# Picking one of the crystals with the half-Heusler structure by its net spin moment per atom

Using r2SCAN in VASP 6.6.1, I went through 11 crystals with the half-Heusler structure one at a time to find one with a net spin moment per atom of 1.30 μB, allowing 0.04 μB. Earlier calculations had given the volume per atom for every candidate, listed below.

| candidate | volume per atom (Å³) |
|---|---|
| MnPtSn | 19.945 |
| DyNiSb | 21.152 |
| AlCoNi | 13.594 |
| MnAuSb | 22.076 |
| GdPtBi | 25.566 |
| MnPtSi | 16.491 |
| MnPtAs | 17.941 |
| AlCoCu | 14.176 |
| PdMoSi | 17.146 |
| MnNiSb | 17.043 |
| TmNiAs | 18.180 |

I relied on a trend seen in earlier results for crystals with the half-Heusler structure: a larger volume per atom mostly came with a larger net spin moment per atom. My first pick was AlCoCu, with a result of 0.49 μB. That was too low, so I took a crystal with a larger volume per atom next: MnPtSn, with a volume per atom of 19.945 Å³. It gave 1.31 μB. The result was within the tolerance, so the search among the crystals ended here after two runs.